Which of 12 films that contain nitrogen has an ionisation energy of 5.773 eV, within 0.090 eV? We calculate the ionisation energy with SCAN in VASP, one candidate at a time. Before these calculations, we relax the crystal structures with PBE. Previous calculations supply the band gap for all candidates, which the table shows.

| candidate | crystal structure | film | band gap (eV) |
|---|---|---|---|
| MgAl2N2(11-20) | R-3m | 9.1 Å | 0.986 |
| GaInN2(11-20) | – | 7 Å, Ga at the surface | 1.016 |
| Sc3InN4(010) | P2_1/m | 4.9 Å | 0.621 |
| Cs2TeC2SN2(100) | – | 8 Å, Te at the surface | 4.093 |
| Ge3N4(0001) | P6_3/m | 7.8 Å | 0.915 |
| AlB2N3(100) | I-4m2 | 8.2 Å | 1.867 |
| BN(11-20) | wurtzite | 12.8 Å | 4.515 |
| Si3N4(0001) | P6_3/m | 5.9 Å | 2.552 |
| AlGa2P2N(010) | – | 7 Å, P at the surface | 2.032 |
| AlGa2SbPN(010) | – | 7 Å, Sb at the surface | 1.689 |
| GeSnN2(010) | Ima2 | 11.7 Å | 0.787 |
| AlN(11-20) | wurtzite | 9.4 Å | 3.445 |

Among films that contain nitrogen, a larger band gap mostly goes with a higher ionisation energy, according to earlier results. This guides our next pick.

Our first choice, Si3N4(0001), yields 6.427 eV. Since the value lies above the target, we move to a smaller band gap and take AlB2N3(100), at 1.867 eV. It yields 5.672 eV. Linear estimate: a band gap of about 1.959 eV. Among the remaining crystals, AlGa2P2N(010) (2.032 eV) comes nearest, and its result is 5.790 eV. The result lies within the tolerance of the target, which makes this the crystal we seek.